### Screening crystals that contain calcium by band gap

We are looking among 9 crystals that contain calcium for one with a band gap of 3.005 eV, give or take 0.200 eV. Candidates are calculated one by one with AM05 in SIESTA 5.4.2.

The formation energy for each candidate is already known from earlier calculations:

| candidate | formation energy (eV/atom) |
|---|---|
| CaSi2 (R-3m) | -0.42 |
| NaCaLaCl6 (P312) | -2.42 |
| CaTi2PbO6 (P4/mmm) | -2.78 |
| NaCaLaBr6 (P312) | -2.14 |
| Cs3Rb2Ca2As3 (Imm2) | -0.65 |
| CaFe2As2 (I4/mmm) | -0.53 |
| NaCaLaI6 (P312) | -1.76 |
| Ca3SnO (Pm-3m) | -1.72 |
| Ca3MgF8 (Cmmm) | -3.88 |

The choice is guided by earlier results for crystals that contain calcium, where a higher formation energy usually came with a smaller band gap.

For the first candidate, CaSi2, the band gap is 0.000 eV. The result is below target, so a lower formation energy is called for. NaCaLaI6 has -1.76 eV/atom and comes out at 2.880 eV. So this is the one, and the search ends here.